## Searching crystals that contain selenium for a chosen elastic constant C13

An elastic constant C13 of 38.4 GPa, within 1.0 GPa, is wanted from one of 13 crystals that contain selenium. Calculations with MACE-MPA-0 in MACE test the candidates one after another. From earlier calculations, the candidates have these volumes per atom:

| candidate | volume per atom (Å³) |
|---|---|
| Sr3SnSe (P3m1) | 39.72 |
| Mg4ZnSe5 (I4/m) | 20.54 |
| Ni2SeS (R-3m) | 14.25 |
| Hf4SeS7 (R3m) | 23.71 |
| Pb5Se4S (I4/mmm) | 29.66 |
| Hg6TeSe2S3 (P3m1) | 30.05 |
| Zr2TiSe6 (P-3m1) | 21.53 |
| Mg3Cd2Se2S3 (R3m) | 26.03 |
| Mg4Ta2Se9 (P-3c1) | 23.73 |
| ZnBe3Se2S2 (P3m1) | 17.64 |
| CrCoTeSe (P3m1) | 18.26 |
| HfZnCu2Se4 (I-4) | 23.68 |
| LaScB2Se6 (R-3) | 25.71 |

For crystals that contain selenium, earlier results show that a larger volume per atom mostly goes with a lower elastic constant C13. This guides the choice.

The first calculation, for Mg3Cd2Se2S3, gives an elastic constant C13 of 31.6 GPa.

The value is too low. Next comes Hf4SeS7, whose volume per atom is smaller, at 23.71 Å³. It gives 21.3 GPa.

Hf4SeS7 breaks the rule, since its result moved away from the target. The volume per atom alone does not decide. We continue. Since the value is too low, the next candidate has a smaller volume per atom. That is CrCoTeSe, with 18.26 Å³. Its result is 53.4 GPa.

The last two results, joined by a straight line, point to a volume per atom of about 20.81 Å³. Nearest among the remaining crystals is Mg4ZnSe5, with 20.54 Å³. Its result is 37.8 GPa.

The target was 38.4 GPa, and this crystal meets it. We stop after four runs.